To find which of 10 crystals that contain thallium had a formation energy of -2.50 eV/atom (tolerance 0.09 eV/atom), I calculated the formation energy candidate by candidate using VASP with PBE+U.

Here is the mean atomic mass for each candidate, which was known beforehand.

| candidate | mean atomic mass (u) |
|---|---|
| HfMnTlF7 (Cmcm) | 57 |
| Tl4CoO3 (C2/c) | 116 |
| EuTlCo (Pnma) | 138 |
| CrTlSi2O6 (C222) | 41 |
| Mn2Tl2O7 (Fd-3m) | 57 |
| Be3TlNiF9 (P-6c2) | 33 |
| LiTl2FeF6 (Fm-3m) | 59 |
| Cr2TlCoO6 (C2/m) | 46 |
| V4Tl3O8 (Pmmn) | 63 |
| TlFeO2F2 (P-1) | 55 |

I relied on a trend seen in earlier results for crystals that contain thallium: a higher mean atomic mass mostly came with a higher formation energy.

The search began with Tl4CoO3, for which I got -0.87 eV/atom. That was too high, so I took a crystal with a lower mean atomic mass next: LiTl2FeF6, with a mean atomic mass of 59 u. It gave -2.54 eV/atom. With this crystal inside the tolerance, the search was complete after two runs.